Finding the biaxial strain in the (001) plane at which Si5Ge2Sn3 (Cm) reaches a target volume per atom

We want a volume per atom of 25.844 Å³ for Si5Ge2Sn3 (Cm), within 0.030 Å³. The setting to change is the biaxial strain in the (001) plane. All runs are GFN1-xTB calculations in tblite. The choice is limited to 0, +1, +2 and +3 %. A run at a setting in between is not possible.

The first setting is +1 %. It gives 25.416 Å³. So far the result is too low. Because stretching a crystal usually gives it more volume, the next setting is +2 %. It gives 25.642 Å³. A linear estimate puts the target at about +2.9 %. We choose the nearest setting, +3 %. The run gives 25.863 Å³. This is close enough to 25.844 Å³. The search ends after three runs.